The question addressed here is at which strain along [111] under uniaxial stress the uniaxial stress of Li2InPd (F-43m) reaches -1.0 GPa, within 0.2 GPa, and it is answered by RPBE calculations in SIESTA. Calculations are available only at -2, -1, +1 and +2 %, so the answer can be given only in terms of these settings.

The search begins at +2 %, where the calculation yields 1.7 GPa. It is established that more stretching needs more tensile stress. As the value found up to this point is too high, the search continued at +1 %, where the calculation gave 0.9 GPa. A linear estimate based on the last two runs puts the target near -1.4 %. Since the closest setting available is -1 %, the run is made there, with a result of -0.9 GPa. With this value inside the tolerance, the search is complete, having taken three runs in total.